### Finding the pressure that gives C4S3Cl4 (P-1) the right density

The question is which pressure gives C4S3Cl4 (P-1) a density of 2.30 g/cm³, within a tolerance of 0.02 g/cm³. Each step is a calculation with r2SCAN+D3(BJ), carried out in the unnamed code. Because runs can only be performed at 0, 1.5, 3 and 4.5 GPa, the question comes down to choosing among these settings.

To begin with, a run at 0 GPa gives 2.08 g/cm³. It is known that pressure raises the density. Since the value found so far is too low, the search shifts accordingly to 3 GPa, where the result is 2.43 g/cm³. A straight line through the last two runs reaches the target at about 1.9 GPa. The nearest available setting is 1.5 GPa, which gives 2.30 g/cm³. That is within the tolerance, so the search ends there, after three runs.